Task: find which of 14 crystals that contain aluminium has a minimum direct gap of 2.72 eV, within 0.10 eV. The minimum direct gap is calculated for one candidate at a time, with HSE06 in VASP.

Earlier runs already give the formation energy for all candidates. See the table.

| candidate | structure | formation energy (eV/atom) |
|---|---|---|
| Al2GeSe | I-42d | -0.43 |
| AlCuSeS | I2_12_12_1 | -0.89 |
| AlGaAu2S4 | I-4 | -0.57 |
| AlAgSe2 | P-4m2 | -0.74 |
| NaAlCd2Te4 | I-42m | -0.69 |
| AlCdAsSe | R3m | -0.68 |
| AlAgO2 | P6_3/mmc | -2.07 |
| AlCuO2 | R-3m | -2.23 |
| Sc2AlInN4 | P2/m | -1.23 |
| LaLuAl2O6 | P-3m1 | -3.29 |
| AlGaTeS2 | Pmm2 | -0.84 |
| Al2BAs3 | Imm2 | -0.33 |
| AlCdPS | R3m | -0.74 |
| LaAlO3 | cubic perovskite | -3.50 |

Earlier results on crystals that contain aluminium are used here. In that group, the minimum direct gap is mostly smaller where the formation energy is higher.

AlCdAsSe is calculated first and gives 1.95 eV. Too low. Next is a crystal with a lower formation energy: Sc2AlInN4, at -1.23 eV/atom. It gives 2.71 eV. The target was 2.72 eV. This crystal meets it, so the search stops.